The task is to locate the biaxial strain in the (0001) plane for which the mean nearest-neighbour distance of WMoSe4 (P-6m2) equals 2.5530 Å, with a tolerance of 0.0020 Å. All runs use PBE+D3(BJ) in VASP 6.6.1. Calculations are available only at 0, +1.5, +3 and +4.5 %, so the question can be answered only for these settings.

The search begins at 0 %, where the result is 2.5319 Å. Given that stretching a crystal usually moves its atoms apart, and that the present value is too low, the setting +3 % follows. Its result is 2.5521 Å. That value is acceptable, and the search is complete.